### Choosing the strain along [111] under uniaxial stress that gives Li2Te (antifluorite) a wanted mean nearest-neighbour distance

We look for the strain along [111] under uniaxial stress at which Li2Te (antifluorite) has a mean nearest-neighbour distance of 2.7926 Å. A deviation of up to 0.0003 Å is accepted. The calculations use PBEsol in Quantum ESPRESSO. The only settings that can be computed are -0.5, 0, +0.5 and +1 %.

The first setting tried is 0 %. The calculation gives 2.7919 Å.

The current value is too low. From physics, stretching a crystal usually moves its atoms apart. The search therefore moves to +0.5 %. This run gives 2.7926 Å.

That meets the target of 2.7926 Å. No further runs are needed.